Problem: which of 13 crystals of space group P-6m2 has a degree of spin polarisation near the Fermi level of 16.6 %, within 2.0 %? We calculate the degree of spin polarisation near the Fermi level one candidate at a time, with r2SCAN in the unnamed plane-wave code. The table lists the volume per atom of each candidate. These values come from earlier calculations.

```
candidate   volume per atom (Å³)
Co9Mo                       11.3
V3Fe3Sn2                    14.7
VTl2CS                      20.4
Cr3Fe3Sn2                   14.2
Th2CoAu3                    22.2
NiAu2Pt                     15.4
TiTaCN                      10.7
NbVC2                       11.9
CoPdRu2Si2                  12.8
Eu3BiP                      39.8
Fe3Mo3Sn2                   15.9
EuAlGe                      23.5
In3Co4Au                    17.2
```

Earlier results give us a guide for crystals of space group P-6m2. The volume per atom and the degree of spin polarisation near the Fermi level mostly rise together in them. So a larger volume per atom points to a higher degree of spin polarisation near the Fermi level. First we take NiAu2Pt. Its degree of spin polarisation near the Fermi level is 50.7 %. This is too high. So we choose a crystal with a smaller volume per atom: TiTaCN, with 10.7 Å³. It gives 1.3 %. A straight line through the last two results puts the target at a volume per atom of about 12.2 Å³. Of the remaining crystals, NbVC2 comes nearest, with 11.9 Å³. It gives 10.7 %. The last result lies below the target. We pick Cr3Fe3Sn2, since its volume per atom of 14.2 Å³ is larger. Its result is 2.3 %. The rule of thumb fails for Cr3Fe3Sn2. Its result lies further from the target. The volume per atom is only a rough guide, and we continue. We are below the target. We therefore move to a larger volume per atom. The candidate V3Fe3Sn2 has 14.7 Å³ and gives 17.6 %. That is close enough to 16.6 %. This crystal is our answer.